**Zr3Ti5N4 (Amm2): determination of the share of Zr replaced by Hf that yields a target volume per atom**

For Zr3Ti5N4 (Amm2), the share of Zr replaced by Hf is varied until the volume per atom comes within 0.01 Å³ of 13.25 Å³, with each setting calculated in VASP at the PBEsol level. Calculations can be performed only at 0, 33.3, 66.7 and 100 %.

The search is started at 0 %, where 13.43 Å³ is found. The first run was made at the extreme setting of the range, and the value obtained there was too high. Only settings on one side remain, so 66.7 % is run next. It gives 13.26 Å³. This result is accepted as within the tolerance, and the search is concluded.